Which of the crystals that contain titanium comes closest to the target volume per atom

Which of 12 crystals that contain titanium has a volume per atom of 10.4 Å³, within 0.3 Å³? To answer this, we calculated the volume per atom of the candidates one at a time, with PBEsol in VASP. The table below gives the mean atomic mass of each candidate, which was known before the search began.

```
candidate,structure,mean atomic mass (u)
NaLaTiTaO6,F-43m,48.67
SrTiNi2P2,R3m,52.47
TiNbAl2Ru,I4mm,59.16
Zr3Ti3C2N4,Cm,41.44
ZrHf2TiO8,P2,52.01
TiTaAl8Co2,Imm2,46.88
Li3TiAl2O6,C2/m,18.22
Ti2Cr2C3,C2/m,33.68
Ti8C5,R-3m,34.08
TiNb3H8,Pm-3m,27.89
TiV2WO8,Pm,38.47
TiV3Co2Pd2Si4,Pm,53.64
```

Since earlier work on crystals that contain titanium found that a higher mean atomic mass usually accompanies a larger volume per atom, the candidates were chosen with this in mind.

1. A first calculation, for Zr3Ti3C2N4, yielded a volume per atom of 10.9 Å³.
2. The result was too high. We therefore chose a candidate with a lower mean atomic mass, TiV2WO8 with 38.47 u, and obtained 10.3 Å³.

With this result the sought crystal had been found, and no further candidates were examined.